At which biaxial strain in the (001) plane does the in-plane stress of MgSiO3 (C2/c) come to −2.950 GPa, within 0.600 GPa? This is found out here by a series of calculations with PET-MAD-S 1.6, carried out in UPET 0.3.1. Runs are restricted to a fixed set of settings, namely -3, -1.5, +1.5 and +3 %.

To begin with, a calculation is made at −3 %. It gives −5.889 GPa. A value that is too low has been obtained. As more stretching needs more tensile stress, the next run is made at −1.5 %. This run yields −2.917 GPa. This is within the tolerance, so the search is complete. By interpolation between the runs, a value of exactly −2.950 GPa is expected at about −1.52 %.